## Adjusting biaxial strain in the (001) plane to reach a target Drude plasma energy for LaS (rock salt)

Search over biaxial strain in the (001) plane for LaS (rock salt): the Drude plasma energy should come to 6.02 eV within 0.02 eV. Calculations: PBEsol, the unnamed code. Calculations can be done at -2, -1, 0, +1 and +2 % only.

Initial setting 0 % gives 5.87 eV. Below target. To find the direction, a second run at −1 %: 5.94 eV.

On a straight line through the last two runs, the target falls at about −2.1 %. The run at −2 %, closest to that, gives 6.02 eV. That lies close enough to the target of 6.02 eV, and the search stops here after three runs.